The aim was to find the pressure at which the density of GeO2 (rutile) came to 6.486 g/cm³, within 0.020 g/cm³. The runs used LDA in VASP 6.6.1. Only a fixed set of settings was available for the simulations: 0, 4, 8, 12 and 16 GPa.

At 0 GPa, the starting point, the result was 6.296 g/cm³. With the current value too low, the search drew on a basic fact: pressure raises the density. Following it, the next run was made at 4 GPa and gave 6.395 g/cm³. Drawing a straight line through the two latest results suggested about 7.7 GPa. The nearest setting, 8 GPa, gave 6.488 g/cm³. This result fell within the tolerance, so no further runs were needed. In all, the search took three runs.